This section looks for the biaxial strain in the (001) plane at which the strain normal to the plane of In3Ag3Bi2 (Pm) comes to 3.726 % (to within 0.400 %). The calculations use PBEsol in VASP. Runs are possible at -2, -1, +1 and +2 % and at no other settings.

A first calculation at +2 % yields -4.244 %. The current value is too low. It is known that a crystal that is stretched in a plane usually gets thinner across it, so the appropriate next step is +1 %, for which the value is -2.625 %. From the last two runs, a linear estimate places the target near -2.9 %. The run at -2 %, the nearest available, yields 3.647 %. Since this is close enough to 3.726 %, the search ends at this point.